Searching over the biaxial strain in the (001) plane for a wanted strain normal to the plane of Si4Ge3Sn3 (Imm2)

Here we search for the biaxial strain in the (001) plane that gives Si4Ge3Sn3 (Imm2) a strain normal to the plane of 1.332 %, to within 0.200 %. The calculations are done with GFN1-xTB, using tblite. The settings available to us are limited to -1.5, -0.75, +0.75 and +1.5 %, so the search has to stay within these values.

Our first calculation is at -1.5 %, and the result is 1.841 %. The value so far is too high. We know that a crystal that is stretched in a plane usually gets thinner across it, so the next setting should lie on the side this points to. We try +0.75 %, which gives -0.897 %. A linear estimate from the last two runs puts the target at about -1.08 %. The nearest setting we can use is -0.75 %, which gives 0.896 %. The search stops here with no match. A straight line between the results for -1.5 % and -0.75 % reaches 1.332 % at about -1.10 %, but those two neighbouring settings are the nearest we can use, and neither result is within the tolerance. The closer one is -0.75 %, at 0.896 %.